Finding the strain along [001] under uniaxial stress at which Sn4SeS7 (Cm) has the desired mean nearest-neighbour distance

To find the strain along [001] under uniaxial stress at which Sn4SeS7 (Cm) has a mean nearest-neighbour distance of 2.590 Å (within 0.001 Å), I ran PBE+D3(BJ) calculations in VASP 6.6.1. We can run the calculations at -2, -1, 0, +1 and +2 % and at no other setting.

I started at +2 %, which gives 2.595 Å. So far the value is too high. The next setting follows from the fact that stretching a crystal usually moves its atoms apart, which points to +1 %. Its result is 2.594 Å.

Drawing a straight line through the last two results gives roughly −3.0 %. The next run is at −2 %, the nearest available setting, and gives 2.569 Å. Since the results at −2 % and +1 % bracket the target, I ran 0 % next, which lies between them. It gives 2.590 Å. That meets the target within the tolerance, and the search ends there.